# Locating a required density of states at the Fermi level among crystals of space group P-3m1

Among 13 crystals of space group P-3m1, we seek a density of states at the Fermi level of 0.426 states/eV per atom, within 0.020 states/eV per atom. Each trial is one PBEsol calculation in Quantum ESPRESSO. From earlier calculations, the candidates have the following values of mean nearest-neighbour distance.

```
candidate	mean nearest-neighbour distance (Å)
Sr2TiNbSe6	2.733
Al2Mo4CO	2.314
Ti4Al2CN	2.263
Ba2TiNbSe6	2.750
TiNbPb2Se6	2.665
Hf4Al2CO	2.409
Cd3SeS2	2.730
YAl2Si2	2.579
Ti4Al2CO	2.261
Ti4Al2PC	2.383
Ca2TiNbSe6	2.670
V4Al2CO	2.188
Zr4Al2CO	2.437
```

Earlier results for crystals of space group P-3m1 show that a larger mean nearest-neighbour distance mostly goes with a lower density of states at the Fermi level. This guides the choice.

We start with Ca2TiNbSe6: 0.188 states/eV per atom.

Since the value is too low, Zr4Al2CO follows, its mean nearest-neighbour distance being smaller at 2.437 Å. It yields 0.437 states/eV per atom.

This is the crystal sought, found after two runs.